At what biaxial strain in the (0001) plane does the mean nearest-neighbour distance of W2SeS3 (P3m1) come to 2.4217 Å, within 0.0020 Å? This is answered by calculations with GFN1-xTB, carried out in tblite 0.8.0. The settings covered by the runs are -2.4, -1.2, 0, +1.2 and +2.4 %. No other settings can be checked with this data.

Starting at 0 %, the calculation gives 2.4348 Å.

We know that stretching a crystal usually moves its atoms apart. With the value so far too high, the next run is placed at −2.4 %. It gives 2.4206 Å.

Since this falls within the tolerance, the search is complete.